Among 11 crystals of space group P-3m1, one with an elastic constant C44 of 26.03 GPa, within 6.00 GPa, is sought. The elastic constant C44 is obtained with PET-OMat-S in UPET, one candidate per run.

Earlier calculations give the mean nearest-neighbour distance for every candidate, as shown in the following table.

| candidate | mean nearest-neighbour distance (Å) |
|---|---|
| LaGa2N3 | 2.274 |
| Hf2TiC3 | 2.263 |
| Hf3Ti3Al2C4 | 2.306 |
| NaLi2LaBi2 | 3.002 |
| RuMo5N6 | 2.159 |
| TiAl2Pd3 | 2.684 |
| Cu2AuBi3 | 2.752 |
| TiAl2Pt3 | 2.618 |
| Sc5RuN6 | 2.225 |
| ZrAlN2 | 2.157 |
| TiAl2Ni3 | 2.522 |

The candidates are crystals of space group P-3m1. For such crystals of space group P-3m1, earlier results link a larger mean nearest-neighbour distance with a lower elastic constant C44 in most cases. The choice relies on this link.

For the first candidate, TiAl2Pt3, the elastic constant C44 comes out as 33.40 GPa.

Above target. Next is TiAl2Pd3, chosen for its larger mean nearest-neighbour distance (2.684 Å), with the result 37.11 GPa.

The result for TiAl2Pd3 moved away from the target, against the rule of thumb, so mean nearest-neighbour distance alone does not decide the outcome. The search continues. To bring the value down, Cu2AuBi3 is calculated next, with a larger mean nearest-neighbour distance of 2.752 Å. It yields 22.74 GPa.

This crystal meets the target, which ends the search.